Matching a wanted minimum direct gap within crystals that contain selenium

PBE+U calculations in Quantum ESPRESSO, one candidate at a time, seek a minimum direct gap of 1.79 eV (within 0.02 eV) among 8 crystals that contain selenium. Geometries come from a prior relaxation with PBEsol. The mean atomic mass of each candidate is already known:

```
candidate   structure  mean atomic mass (u)
Cd2SeSO8         Amm2                  38.7
LiCoSeO           R3m                  40.2
CuSbSeO           R3m                  70.1
MgZn2Se3        I-4m2                  65.3
LiSbSeO           R3m                  55.9
Zn2Cd2SeS3       P3m1                  66.3
NaSbSeO           R3m                  59.9
Zn2SeS          P-4m2                  60.4
```

For crystals that contain selenium, earlier results link a higher mean atomic mass mostly to a smaller minimum direct gap. The search uses this to choose candidates.

First candidate: Zn2SeS, giving 1.76 eV.

The result is too low, so NaSbSeO follows, with a lower mean atomic mass of 59.9 u. It yields 1.80 eV.

With the result inside the tolerance of the target, this crystal is the one sought. The search took two runs.